A crystal with a chosen band gap among crystals that contain germanium

I ask which of 9 crystals that contain germanium has a band gap of 1.01 eV, within 0.08 eV, and calculate the band gap for one candidate at a time with revTPSS in VASP. Before these calculations I relaxed the crystal structures with a different method, HSE06. Known beforehand is the mean atomic mass of each candidate. It is listed here.

| candidate | structure | mean atomic mass (u) |
|---|---|---|
| MgGeO3 | R-3 | 28.99 |
| ZnGeS3 | R-3 | 46.84 |
| ZrTi2GeO8 | Cmmm | 32.30 |
| ZnGeO3 | R-3 | 37.20 |
| MgGeS3 | R-3 | 38.62 |
| GeTe2 | P4_12_12 | 109.28 |
| GeN2 | Pa-3 | 33.55 |
| Ag2GeS3 | Cmc2_1 | 64.09 |
| CdGeP2 | I-42d | 61.75 |

Earlier results for crystals that contain germanium show that those with a higher mean atomic mass mostly have a smaller band gap, and I use this to guide the choice. The first candidate is GeTe2, and its band gap comes out as 0.57 eV. That is too low, so I turn to a crystal with a lower mean atomic mass: Ag2GeS3, whose mean atomic mass is 64.09 u. It gives 0.77 eV. The value falls short of the target. Next comes CdGeP2, with a lower mean atomic mass of 61.75 u, and it gives 0.99 eV. The search is complete after three runs, since this is the crystal sought.